Finding the strain along [11-20] under uniaxial stress at which GeBi3SbTe7 (P3m1) reaches a target transverse strain

The aim is the strain along [11-20] under uniaxial stress at which GeBi3SbTe7 (P3m1) has a transverse strain of −0.532 %, to within 0.080 %. Calculations use rev-vdW-DF2 in VASP. The available settings are -2.4, -1.2, +1.2 and +2.4 %. No other setting can be run.

Starting at −2.4 %, the result is 0.780 %.

It is known that a crystal that is stretched in one direction usually shrinks across it. Because the current value is too high, the next run used +1.2 % and obtained −0.388 %.

Right direction, too small a step. The next run, at +2.4 %, gives −0.773 %.

No available setting meets the tolerance. The target of −0.532 % falls between the results of the adjacent settings +1.2 % and +2.4 %, with +1.2 % the closer at −0.388 %. By linear interpolation the target would be reached at about +1.6 %.

The table below lists every run described above, in the order in which they were made.

| strain (%) | transverse strain (%) |
|---|---|
| −2.4 | 0.780 |
| 1.2 | −0.388 |
| 2.4 | −0.773 |